Finding the biaxial strain in the (001) plane that gives TaCo3Ru3W (P4mm) the volume per atom we want

At what biaxial strain in the (001) plane does the volume per atom of TaCo3Ru3W (P4mm) reach 13.109 Å³, to within 0.020 Å³? In this example we answer that question with r2SCAN calculations in GPAW. We are limited to a fixed set of settings here, namely -1.5, -0.75, 0, +0.75 and +1.5 %, so no other values can be chosen.

Our first calculation is at -1.5 %. The result is 12.836 Å³. At the moment the value is too low. It helps to recall that stretching a crystal usually gives it more volume. Following this, we choose -0.75 %, and the result is 12.933 Å³. Using a linear estimate based on the last two runs, the target should lie at about +0.61 %. We try +0.75 %, the nearest available setting, which gives 13.115 Å³. That falls within the tolerance, and the search is complete.